Question: which of 9 point defects in crystals that contain arsenic reaches a change in volume per atom of −0.787 %, within 0.070 %? Candidates are taken one by one and calculated with PBEsol in GPAW 26.7.0.

Here are the distances to the site's neighbours of all candidates, taken from earlier calculations.

```
candidate	crystal structure	defect	mean distance to neighbours (Å)
TaNb3As2P2	Cm	W-doped, cell of 24 atoms	2.5290
AlGa4As5	R3m	Sn-doped, cell of 30 atoms	2.6328
Ga3SbAs2	Cm	16.7% Be	2.3271
Ga3AlAs4	Amm2	16.7% Ge	2.4754
Ga6SbAs5	P3m1	Cd-doped, cell of 36 atoms	2.5800
Al2AsP	R3m	Hg-doped, +4.5% biaxial strain in the (0001) plane, cell of 28 atoms	2.6119
Na2Mg2SbAs	Pmma	Te-doped, cell of 24 atoms	3.1821
SrCu2As2	P-3m1	8.33% S	2.4041
K2GeAs2	Ibam	12.5% Se	2.6490
```

Earlier results for point defects in crystals that contain arsenic show that those with a larger distance to the site's neighbours mostly have a larger change in volume per atom. This guides the choice of the next candidate.

1. The search begins with Sn-doped AlGa4As5, whose change in volume per atom is 2.465 %.
2. That is above the target, so the next candidate has a smaller distance to the site's neighbours: Ga3SbAs2 with 16.7% Be, at 2.3271 Å. It gives −5.044 %.
3. The linear estimate from the last two results is a distance to the site's neighbours of about 2.5004 Å. The closest remaining candidate is Ga3AlAs4 with 16.7% Ge (2.4754 Å). It gives 0.826 %.
4. A linear estimate through the last two points gives a distance to the site's neighbours of about 2.4346 Å. The remaining crystal closest to that is SrCu2As2 with 8.33% S, at 2.4041 Å. It comes out at −0.790 %.

That matches the target −0.787 % within the tolerance, and the search ends after four runs.